**Search for a target effective hole mass among crystals that contain indium**

The target was an effective hole mass of 1.54 mₑ, within 0.02 mₑ, and the candidates were 9 crystals that contain indium. I calculated them one at a time with PBE in PySCF 2.15.1. The crystal structures had been relaxed with PBEsol before these calculations.

The table below lists the band gap of each candidate, taken from earlier calculations.

```
candidate	band gap (eV)
In2IBr (C2/m)	0.909
AlIn3B2Sb3P3 (P31m)	0.641
AlIn2As3 (C222)	0.398
Al2In3BSb3P3 (P31m)	0.394
AlGaIn2As2P2 (Pmm2)	0.681
Sc5InN6 (P2/m)	0.513
NbInO4 (P-4m2)	1.964
YAlInN3 (P3m1)	1.582
InBr (Cmcm)	0.804
```

In earlier results for crystals that contain indium, the effective hole mass was mostly larger when the band gap was larger, which I used to pick the next candidate.

I started with In2IBr, which gave 0.24 mₑ. Too low, so I moved to a larger band gap and tried NbInO4, whose band gap is 1.964 eV. The result was 1.53 mₑ. The result was within the tolerance, so the search among the crystals ended here after two runs.